The question is at which biaxial strain in the (0001) plane the density of LiAlO2 (R-3m) reaches 3.230 g/cm³, within 0.010 g/cm³. I answer it with SevenNet-l3i5 calculations in SevenNet 0.13.0. The available runs cover -2.4, -1.2, 0, +1.2 and +2.4 %, with nothing in between.

The first run, at -1.2 %, gives 3.365 g/cm³. At this point the result is too high, and stretching a crystal usually lowers its density. That points to 0 %, and the run there gives 3.296 g/cm³. A straight line through the last two results points to about +1.1 %. I run +1.2 %, the closest setting available, and it gives 3.230 g/cm³. That is within the tolerance, and the search stops here.